Question: which of 9 crystals that contain molybdenum has a Debye temperature of 453.8 K, within 20.0 K? The Debye temperature is calculated for one candidate at a time with PET-OMat-S in UPET. For guidance, the table gives the already known mean atomic mass of every candidate.

| candidate | mean atomic mass (u) |
|---|---|
| TiV3Mo8 (P-4m2) | 80.7 |
| Co4WMo (F-43m) | 85.9 |
| GaMo2C (R3m) | 68.4 |
| Ta4MoC5 (R-3m) | 88.0 |
| CoAgMo6 (Pm-3) | 92.8 |
| MoB2 (P6/mmm) | 39.2 |
| Ta3Ir4MoSi4 (Pm) | 126.7 |
| Li12CrMoN8 (P-4m2) | 15.6 |
| Co4CuIrWMo (Pm) | 96.4 |

Earlier results for crystals that contain molybdenum show that those with a higher mean atomic mass mostly have a lower Debye temperature. This guides the choice of candidates.

The first candidate is Ta3Ir4MoSi4, and its Debye temperature comes out as 367.3 K. The value is below target. A lower mean atomic mass should help, so Co4CuIrWMo (mean atomic mass 96.4 u) was run next and gives 423.6 K. The next choice follows a straight line through the last two results, which reaches the target at a mean atomic mass near 80.1 u. Nearest remaining is TiV3Mo8 (80.7 u), with 322.9 K. The result for TiV3Mo8 moved away from the target, against the rule of thumb, so mean atomic mass is not all that counts. The search continues. With the result too low, the search moves to GaMo2C, whose mean atomic mass is 68.4 u, a lower value. It yields 461.9 K. Since this crystal fits, the search stops after four runs.